I ran PBEsol in VASP to find the biaxial strain in the (001) plane at which FeAg2SnS4 (Fmm2) reaches a volume per atom of 21.51 Å³. The tolerance was 0.03 Å³. Any run would have to use one of -2, -1, 0, +1 and +2 %.

I started at 0 %. That gives 21.81 Å³.

Right now the value is too high. Since stretching a crystal usually gives it more volume, I moved to −1 %. The value there is 21.66 Å³.

From the last two runs, a linear estimate gives about −2.0 %. The closest available choice is −2 %. The result there is 21.51 Å³.

That is close enough to the target of 21.51 Å³, and I stopped there.